Finding the biaxial strain in the (001) plane that gives SiC (zinc blende) a chosen volume per atom

The volume per atom of SiC (zinc blende) is to be brought to 10.612 Å³, within 0.030 Å³, by a suitable choice of biaxial strain in the (001) plane. The calculations use PBE in CP2K. Only the settings -2, -1, 0, +1 and +2 % are available for runs.

Starting at 0 %, the calculation gives 10.454 Å³. It is known that stretching a crystal usually gives it more volume. As the value obtained so far is too low, the search moves to +1 %, and the result there is 10.595 Å³. This is close enough to the target to fall within the tolerance, and the search finishes with two runs.